### Finding the share of Se replaced by S that gives Ge2Sn2TeSe3 (Pm) a set lattice parameter b

At which share of Se replaced by S does the lattice parameter b of Ge2Sn2TeSe3 (Pm) come to 4.08 Å, within 0.01 Å? We find out with rev-vdW-DF2 in VASP. The runs exist for 0, 33.3, 66.7 and 100 %, and for no other settings.

The search starts at 33.3 %, with a result of 4.03 Å. Too low. To find the direction we need a second point. At 66.7 % the result is 3.97 Å.

A straight line through the last two runs reaches the target at about 5 %. The nearest available setting is 0 %. It gives 4.08 Å. This meets the target of 4.08 Å. The search ends.

For reference, the table collects all runs in order.

```
share replaced (%)  b (Å)
33.3                 4.03
66.7                 3.97
0                    4.08
```